Task: among 14 crystals of space group Pmm2, find one whose bulk modulus is 192.0 GPa, within 7.0 GPa. Candidates are computed one after another. We use PET-OMAD-S in UPET.

Earlier calculations give the volume per atom of each candidate. The table lists these values.

| candidate | volume per atom (Å³) |
|---|---|
| AlIn3Sb3P | 30.7 |
| VWSi2 | 13.7 |
| Ga3InSb4 | 30.0 |
| Al2In2BiSbAs2 | 29.1 |
| AlCu6Pb | 13.4 |
| Ta2ReMoP4 | 14.6 |
| AlIn3Sb3N | 27.3 |
| GaBiSbP | 27.0 |
| Pt3Ru5 | 13.9 |
| AlIn3Sb3As | 31.5 |
| HfW3Si4 | 15.3 |
| NbW3Si4 | 14.9 |
| GaInSbN | 20.9 |
| CdAg5Ge2 | 17.3 |

We limit the rule to crystals of space group Pmm2. For these, earlier results show that a larger volume per atom mostly means a lower bulk modulus. The next candidate is chosen accordingly. First candidate: AlIn3Sb3N, with a bulk modulus of 56.6 GPa. The result lies below the target. So we move to a smaller volume per atom. HfW3Si4, with 15.3 Å³, gives 174.9 GPa. A linear estimate asks for a volume per atom of about 13.6 Å³. Of the remaining crystals, VWSi2 is nearest, with 13.7 Å³. This gives 200.9 GPa. The last two results define a straight line. It reaches the target at a volume per atom of roughly 14.2 Å³. The nearest candidate left is Pt3Ru5, at 13.9 Å³, which gives 301.6 GPa. Pt3Ru5 did not behave as expected. Its value moved away from the target. The volume per atom alone does not decide the result. We continue. Since the result was too high, the next candidate needed a larger volume per atom. I chose NbW3Si4, with 14.9 Å³, and got 194.7 GPa. That is the crystal we wanted. The search took five runs.